Candidates with a given band gap from crystals of space group R3m

For 9 crystals of space group R3m, the question is which one has a band gap of 0.4 eV, give or take 0.1 eV. The band gap of each candidate is calculated in turn with PBE+D4 in VASP. The geometries come from an earlier relaxation with PBE+D3(BJ). Known values of mean atomic mass for all candidates are listed here.

| candidate | mean atomic mass (u) |
|---|---|
| InSbTe3 | 123.9 |
| Al2TeSe | 65.1 |
| GaInS2 | 62.2 |
| Ga2TeSe | 86.5 |
| GaS | 50.9 |
| Hg2PBr | 128.0 |
| BiSbTe2S | 123.6 |
| ZnSiCS | 34.4 |
| Al7GaTe4Se4 | 67.8 |

Earlier results for crystals of space group R3m show that those with a higher mean atomic mass mostly have a smaller band gap. This guides the choice of candidates.

A first calculation for Hg2PBr yields a band gap of 0.0 eV.

Since the value is below the target, a candidate with a lower mean atomic mass is chosen: BiSbTe2S, at 123.6 u. Its result is 0.4 eV.

With this result, the search has found its crystal.